### Crystals that contain gallium: a search by band gap

The candidates are 13 crystals that contain gallium. The goal is a band gap of 2.3 eV, within 0.1 eV. We calculate the band gap of one candidate after another, with HSE06 in the unnamed plane-wave code. Before these calculations, the structures were relaxed with r2SCAN.

Known values of the mean atomic mass for all candidates:

```
candidate          mean atomic mass (u)
LaYGa2O6 (I-42m)                  46.33
Ti2GaN (P6_3/mmc)                 44.87
AlGa2InAs4 (P3m1)                 72.62
HfZn3AlGa2 (C2/m)                 77.29
Ga2TeS2 (I4_1md)                  66.23
YGaPt2 (P6_3/mmc)                137.20
AlGa3InAs5 (R3m)                  72.56
GaInP2 (Cm)                       61.62
BaZn3Ga (I4mm)                    80.64
Ga3B2As5 (R3m)                    60.54
Al3GaInP5 (R3m)                   42.04
GaInCdO4 (R3m)                    51.56
Ga6Sb5As (Cm)                     91.84
```

Earlier results for crystals that contain gallium help here. In these, the band gap is mostly smaller when the mean atomic mass is higher.

1. LaYGa2O6 is calculated first. Its band gap is 5.1 eV.
2. That is too high. So a crystal with a higher mean atomic mass is next: Ga6Sb5As, with 91.84 u. It gives 0.3 eV.
3. From the last two results, a straight line points to a mean atomic mass near 72.88 u. AlGa2InAs4 is nearest among the rest, at 72.62 u. It gives 1.1 eV.
4. The result is below the target. We pick a crystal with a lower mean atomic mass. This is GaInCdO4, at 51.56 u. It gives 2.3 eV.

So this is the crystal we wanted. It meets 2.3 eV.